## Which share of Cd replaced by Hg gives CdTe (zinc blende) the desired volume per atom

We ask at which share of Cd replaced by Hg the volume per atom of CdTe (zinc blende) reaches 38.337 Å³, within 0.030 Å³. RPBE calculations in the unnamed code answer this. Calculations are available only at 0, 25, 50, 75 and 100 %.

At 50 %, the result is 38.273 Å³. The result is too low. To find the direction, we run at 0 % and obtain 37.899 Å³.

The value moved away from the target. We go to the other side, to 75 %, and obtain 38.412 Å³. Results for 50 % and 75 % enclose the target of 38.337 Å³. These settings are neighbours, and both miss the tolerance. The best result is 38.273 Å³, for 50 %. Interpolating linearly gives an estimate of about 62 %.

The runs are summarized below in the order performed.

| share replaced (%) | volume per atom (Å³) |
|---|---|
| 50 | 38.273 |
| 0 | 37.899 |
| 75 | 38.412 |